# Finding the strain along [110] under uniaxial stress that gives AlSb (zinc blende) a set uniaxial stress

PBEsol calculations in SIESTA 5.4.2 are used to find the strain along [110] under uniaxial stress at which AlSb (zinc blende) has a uniaxial stress of -0.4 GPa, to within 0.1 GPa. The available settings are -1.5, -0.75, +0.75 and +1.5 %, and no runs can be made at other values.

First run at +1.5 %: 0.8 GPa. So far the result is too high. Because more stretching needs more tensile stress, the search moves to -0.75 %. The result there is -0.4 GPa. This is within the tolerance, so the search ends.